The question is which of 12 crystals of space group R3m reaches a volume per atom of 21.93 Å³, with a tolerance of 0.70 Å³. PET-OMAD-S calculations in UPET test one candidate at a time. Already available for each candidate is its mean atomic mass, as follows.

\begin{tabular}{lr}
\hline
candidate & mean atomic mass (u) \\
\hline
Al2Ga5Sb3As4 & 76.3 \\
ZnGeN2 & 41.5 \\
Ga3In2N5 & 50.9 \\
GeSn3Te4 & 117.4 \\
Al2In3AsP4 & 59.7 \\
SrZrO3 & 45.4 \\
TiCdBi2 & 144.6 \\
Mg5SeS4 & 32.9 \\
HgSiSb2 & 118.0 \\
GaCuSe2 & 72.8 \\
Hf2Ti2CN3 & 63.3 \\
Rb2IBrO6 & 47.4 \\
\hline
\end{tabular}

Earlier results for crystals of space group R3m show that those with a higher mean atomic mass mostly have a larger volume per atom, and this guides the choice.

The first calculation, for HgSiSb2, gives 30.41 Å³.

The result is too high. Next is Al2Ga5Sb3As4, whose mean atomic mass is lower at 76.3 u, and it gives 25.26 Å³.

A linear estimate puts the target near a mean atomic mass of 49.3 u, so Ga3In2N5, the nearest remaining at 50.9 u, comes next. The result is 13.00 Å³.

Linear estimate from the last two results: a mean atomic mass of about 69.4 u. The closest remaining candidate is GaCuSe2, at 72.8 u, giving 21.66 Å³.

This crystal is the one that was looked for, so the search ends here.